For Ga2AsP (P3m1), the biaxial strain in the (0001) plane that gives a mean nearest-neighbour distance of 2.3961 Å, within 0.0030 Å, is sought with PET-OMAD-S calculations in UPET 0.3.1. The search is limited to runs at -3, -1.5, 0, +1.5 and +3 %.

Starting at 0 % gives 2.3817 Å. The current value is too low. As stretching a crystal usually moves its atoms apart, the search steps to +3 % and obtains 2.4103 Å.

A straight line through the last two runs reaches the target at about +1.5 %. The nearest available setting, +1.5 %, gives 2.3961 Å. The result lies within tolerance, and the search is complete after three runs.